I tried to identify which of 13 crystals that contain silver has a transverse speed of sound matching 1.781 km/s within 0.050 km/s. For this I ran PET-MAD-S 1.6 calculations in UPET, one candidate at a time. The table below lists the mean atomic mass of each candidate, which was already known.

| candidate | structure | mean atomic mass (u) |
|---|---|---|
| Ag3Pt | Pmmm | 129.7 |
| Na3Ag5Se4 | P-43m | 77.0 |
| MgAgP | P4/nmm | 54.4 |
| NaAgBrCl | R3m | 61.6 |
| Mg2Ag4GeSnSe8 | C2 | 81.4 |
| ScAg | CsCl type | 76.4 |
| ScAgS2 | P-42_1m | 54.2 |
| NaAgSe | P4/nmm | 69.9 |
| Cu3AgBr4 | P-43m | 77.3 |
| Al2CuAgS4 | I-4 | 44.2 |
| Ba2Ag2BiSb | P-3m1 | 136.9 |
| MgCd2Ag3 | P-3m1 | 95.5 |
| AgGaS2 | I-42d | 60.4 |

Since earlier results for crystals that contain silver show that a higher mean atomic mass mostly means a lower transverse speed of sound, I used the mean atomic mass to decide where to look next.

1. For Al2CuAgS4, the first candidate, I got a transverse speed of sound of 2.613 km/s.
2. Since the result was above the target, I moved to a higher mean atomic mass and tried Mg2Ag4GeSnSe8 (81.4 u), which gave 1.535 km/s.
3. The straight line through the two most recent results meets the target at a mean atomic mass of about 72.9 u. The nearest candidate still left was NaAgSe (69.9 u), which gave 1.782 km/s.

That meets the target of 1.781 km/s within the tolerance, so this is the crystal I wanted, found after three runs.